Among 8 crystals with the fluorite structure that contain hydrogen, we look for one whose minimum optical phonon frequency comes to 1083 cm⁻¹, with a tolerance of 20 cm⁻¹. We compute the minimum optical phonon frequency candidate by candidate, using PET-OMat-S in UPET 0.3.1.

Earlier calculations give the mean nearest-neighbour distance of each candidate, as listed below.

| candidate | mean nearest-neighbour distance (Å) |
|---|---|
| HfH2 | 2.04 |
| NbH2 | 1.98 |
| TiH2 | 1.92 |
| LaH2 | 2.45 |
| BaH2 | 2.75 |
| SrH2 | 2.54 |
| ZrH2 | 2.08 |
| LuH2 | 2.17 |

For crystals with the fluorite structure that contain hydrogen, earlier results link a larger mean nearest-neighbour distance to a lower minimum optical phonon frequency in most cases, and this guides the choice.

We start with SrH2, whose minimum optical phonon frequency comes out at 609 cm⁻¹. To raise the result, we look for a crystal with a smaller mean nearest-neighbour distance. NbH2, at 1.98 Å, gives 1084 cm⁻¹. That is close enough to 1083 cm⁻¹, and the search ends with this crystal.